Biaxial strain in the (100) plane and the in-plane stress of Bi2Sb4Te7Se2 (Cm)

We seek the biaxial strain in the (100) plane at which Bi2Sb4Te7Se2 (Cm) has an in-plane stress of 1.51 GPa, within 0.20 GPa. The answer comes from PBE+D3(BJ) calculations in the unnamed code. We can compute results at -3, -1.5, +1.5 and +3 %, and at no other setting.

First, a run at +1.5 %. It gives 1.04 GPa. The current result is too low. Because more stretching needs more tensile stress, the search turned to +3 %, which gave 1.82 GPa. The search ends without a match. The settings +1.5 % and +3 % are neighbours, and the target of 1.51 GPa lies between their results. Neither result is within the tolerance. The closest is +3 %, with 1.82 GPa. A straight line between the two results reaches the target at about +2.4 %.